**Finding the strain along [100] under uniaxial stress that gives HfTa2C3 (I4/mmm) a chosen density**

The density of HfTa2C3 (I4/mmm) is to be brought to 14.142 g/cm³, within 0.010 g/cm³, by choosing the strain along [100] under uniaxial stress. PBEsol calculations in the unnamed code are used. Calculations are available only at -0.8, 0, +0.8 and +1.6 %.

A first calculation at 0 % yields 14.105 g/cm³. The result so far was too low. Since stretching a crystal usually lowers its density, the next run used -0.8 %. It gave 14.164 g/cm³. No available setting met the tolerance. The target of 14.142 g/cm³ lies between the results for -0.8 % and 0 %, but neither is close enough. The closer result came from -0.8 %, with 14.164 g/cm³. A straight line between the two results reaches 14.142 g/cm³ at about -0.50 %.